Screening crystals that contain beryllium by minimum direct gap

The question is which of 15 crystals that contain beryllium has a minimum direct gap of 2.85 eV, within 0.20 eV. The minimum direct gap is calculated with PBEsol in VASP, one candidate at a time. Previously calculated values of the volume per atom are shown below. Each row is one candidate.

```
candidate           volume per atom (Å³)
BeSnSeS (P3m1)                    23.569
VBe2BO6 (R3)                       8.713
BeF2 (P6_222)                     12.285
Zn2BeSe3 (I-4m2)                  20.507
ZnBeS2 (P-4m2)                    16.599
Zn3Be2SeS4 (R3m)                  17.763
Be3CdTe3Se (Pmm2)                 23.415
KBe2BCl2O3 (R32)                  16.262
Be7HgTe2S6 (P3m1)                 17.315
ZnBeSi2As4 (I-42m)                19.987
CaBeSeS (P3m1)                    22.536
Zn2BeHgTe4 (C2)                   27.906
Be3HgSe2S2 (P3m1)                 18.034
BeSnAs2 (I-42d)                   21.968
ZnBe3SeS3 (R3m)                   16.121
```

Among crystals that contain beryllium, a larger volume per atom usually goes with a smaller minimum direct gap. The search uses this to pick the next candidate.

The first candidate is CaBeSeS. Its minimum direct gap comes out as 1.70 eV. The value falls short of the target. The search moves to a smaller volume per atom. Zn2BeSe3 has 20.507 Å³ and gives 1.91 eV. A straight line through the last two results puts the target at a volume per atom of about 11.425 Å³. Of the crystals left, BeF2 comes nearest, with 12.285 Å³. It gives 8.20 eV. The linear estimate for the volume per atom is about 19.278 Å³. Of the remaining crystals, ZnBeSi2As4 is closest, at 19.987 Å³. The value is 0.61 eV. A linear estimate from the last two results points to a volume per atom near 17.714 Å³. The closest remaining candidate is Zn3Be2SeS4 (17.763 Å³). Its result is 2.71 eV. This crystal reaches 2.85 eV within the tolerance. The search stops here.